Screening of crystals that contain indium for a target minimum direct gap

Which of 9 crystals that contain indium has a minimum direct gap of 1.3 eV, within 0.1 eV? The minimum direct gap is calculated with HSE06+D3(BJ)-ATM in the unnamed code, one candidate at a time. All structures come from an earlier relaxation with PBEsol. For each candidate, the mean atomic mass is already available:

| candidate | structure | mean atomic mass (u) |
|---|---|---|
| Sc4GaInN6 | Pm | 37 |
| Ga2InAs3 | I-4m2 | 80 |
| GaInCu2O4 | P-3m1 | 47 |
| Al3Ga2InN6 | Cm | 35 |
| GaIn3P4 | R3m | 67 |
| GaIn3As4 | R3m | 89 |
| Ba3In2O5F2 | I4/mmm | 63 |
| GaIn3N4 | R3m | 59 |
| AlGa2In3P6 | C222 | 58 |

Among crystals that contain indium, a higher mean atomic mass has mostly gone with a smaller minimum direct gap in earlier results, and the search uses this as a guide. For the first candidate, Sc4GaInN6, the minimum direct gap comes out as 2.2 eV. The value is too high. With a higher mean atomic mass of 47 u, GaInCu2O4 is next and gives 3.0 eV. The rule of thumb fails for GaInCu2O4, whose result moved away from the target. The mean atomic mass does not settle the matter alone. Since the value lies above the target, GaIn3P4 is chosen next for its higher mean atomic mass of 67 u. It yields 1.4 eV. Its result meets the target of 1.3 eV within the tolerance, and the search among the crystals ends.